### Search over biaxial strain in the (110) plane for a target longitudinal speed of sound of TiSiC2 (P-4m2)

The target was a longitudinal speed of sound of 8.652 km/s, within 0.010 km/s, for TiSiC2 (P-4m2), to be reached by choosing the biaxial strain in the (110) plane. The calculations were done with PBEsol in Quantum ESPRESSO 7.5. Runs were possible only at -2, -1, 0, +1 and +2 %.

The search began at 0 %, which gave 8.627 km/s. The value was below the target. With only one run the direction was unknown, so a second run followed at -1 %, giving 8.684 km/s. The search closed with no setting inside the tolerance. The results for -1 % and 0 %, two neighbouring settings, lay on either side of 8.652 km/s. Of these, 0 % was closer, giving 8.627 km/s. A linear estimate put the target at roughly -0.4 %.